Among 11 crystals that contain zinc, one with a mean nearest-neighbour distance of 2.82 Å, within 0.03 Å, is wanted. The calculations are done with PW91 in SIESTA, candidate by candidate.

We already have the mean atomic mass for all candidates, as listed below.

```
candidate    structure  mean atomic mass (u)
MgZn2CdO4           Cm                 41.43
MgZn3O4           Amm2                 35.56
CdZnS2            P3m1                 60.48
MgZn4S5            R3m                 44.61
SrZn2As2         P-3m1                 73.64
MgHf4ZnI2N6     I4/mmm                 81.53
Mg6ZnS7           R-3m                 31.12
Zn6Se5S           C2/m                 68.27
Zn3CdO4             Cm                 46.57
ZnCd2Se3         I-4m2                 87.85
Zn3Bi2           Pn-3m                122.82
```

For crystals that contain zinc, a higher mean atomic mass has mostly gone together with a larger mean nearest-neighbour distance in earlier results, and this helps us decide which candidate to try.

We begin with MgZn4S5. Its mean nearest-neighbour distance comes out as 2.38 Å. The value lies below the target. We therefore choose a crystal with a higher mean atomic mass, namely ZnCd2Se3 (87.85 u), which gives 2.60 Å. Since the result is below the target, we look for a higher mean atomic mass. Zn3Bi2, at 122.82 u, gives 2.83 Å. This result meets the tolerance, so this crystal is the one we wanted.